# Matching a set electron affinity among sheets that contain tin

The question is which of 12 sheets that contain tin reaches an electron affinity of 5.5 eV, within 0.1 eV. Candidates are calculated one after another using HSE03 in VASP 6.6.1. Relaxation was done separately, with PBE, ahead of these calculations.

Band gap of each candidate, from earlier calculations:

| candidate | band gap (eV) |
|---|---|
| ZrSn3SeS7 | 1.208 |
| ZrTiSnS6 | 1.140 |
| HfSn2S6 | 1.635 |
| HfSn3SeS7 | 1.279 |
| HgSnCl4 | 2.610 |
| ZrSnS4 | 0.903 |
| TiSn2S6 | 1.209 |
| CdSnCl4 | 3.720 |
| HfSnS4 | 0.983 |
| SnO2 | 3.838 |
| SnSe2 | 1.264 |
| TiSnS4 | 0.576 |

Earlier results for sheets that contain tin show that those with a larger band gap mostly have a smaller electron affinity. This guides the choice.

Starting with HgSnCl4: 4.7 eV.

Since the value is too low, HfSn3SeS7 is tried next for its smaller band gap of 1.279 eV. It gives 5.8 eV.

The last two results give a linear estimate of about 1.642 eV for the band gap. Among the remaining crystals HfSn2S6 is closest, at 1.635 eV. It gives 5.5 eV.

Found after three runs: this crystal is within the tolerance of the target value.